We look for a crystal among 16 crystals that contain mercury with a mean nearest-neighbour distance of 2.617 Å. A result within 0.010 Å counts. Each candidate is calculated on its own with Stillinger-Weber in LAMMPS 22 Jul 2025.

The following table lists the mean atomic mass of the candidates, which is already known.

```
candidate	mean atomic mass (u)
Cd3Hg3Te3SeS2 (Cm)	122.07
Zn3Cd8HgSe10S2 (P1)	89.58
Cd5HgSe3S3 (Cm)	91.31
CdHgTeSe (Pm)	129.89
CdHg3Te4 (P-4m2)	153.07
Zn2Hg2Te2SeS (Pmm2)	112.27
Cd3HgTe3S (Pmm2)	119.08
Hg3Te2S (P3m1)	148.17
ZnHg3Te2S2 (P3m1)	123.31
ZnCd4HgS6 (Cm)	75.66
Cd3HgSe4 (P3m1)	106.71
Cd3Hg3TeS5 (P3m1)	102.24
Zn3HgSeS3 (R3m)	71.49
Hg4TeSe2S (P-42m)	140.00
Cd2Hg2TeSe2S (Pm)	117.95
HgTe (wurtzite)	164.09
```

Earlier results for crystals that contain mercury show a trend. Those with a higher mean atomic mass mostly have a larger mean nearest-neighbour distance. I used this to choose the next candidate. The first candidate is CdHg3Te4. Its mean nearest-neighbour distance comes out as 2.799 Å. The value is too high, so the next crystal needs a lower mean atomic mass. We try Cd3HgSe4 (106.71 u) and get 2.621 Å. That matches the target of 2.617 Å within the tolerance. The search ends with this crystal.